A crystal with a given maximum zone-centre phonon frequency without LO shift among crystals of space group Imm2

Among 8 crystals of space group Imm2, we look for one with a maximum zone-centre phonon frequency without LO shift of 413.1 cm⁻¹, to within 9.0 cm⁻¹. Candidates are calculated one after another with SevenNet-l3i5 in SevenNet.

Previous calculations supply the bulk modulus for all candidates. They are collected in the following table.

```json
[
  {"candidate": "Al5AsP4", "bulk modulus (GPa)": 83},
  {"candidate": "CdHg4Se5", "bulk modulus (GPa)": 44},
  {"candidate": "MoSi2C3", "bulk modulus (GPa)": 252},
  {"candidate": "CoCu3Pt3", "bulk modulus (GPa)": 205},
  {"candidate": "AlGaInP3", "bulk modulus (GPa)": 67},
  {"candidate": "Al2In3Sb3As2", "bulk modulus (GPa)": 46},
  {"candidate": "CdHg4Te5", "bulk modulus (GPa)": 34},
  {"candidate": "CdHg4S5", "bulk modulus (GPa)": 50}
]
```

Earlier results hold a useful trend for crystals of space group Imm2. Their maximum zone-centre phonon frequencies without LO shift mostly rise with their bulk moduli, so a higher bulk modulus points to a higher maximum zone-centre phonon frequency without LO shift, and this guides the choice.

The calculation for CdHg4Se5, the first candidate, gives 171.9 cm⁻¹.

Too low, so we move to a higher bulk modulus. For Al5AsP4, with 83 GPa, the result is 407.5 cm⁻¹.

That meets the tolerance. The search ends here after two runs.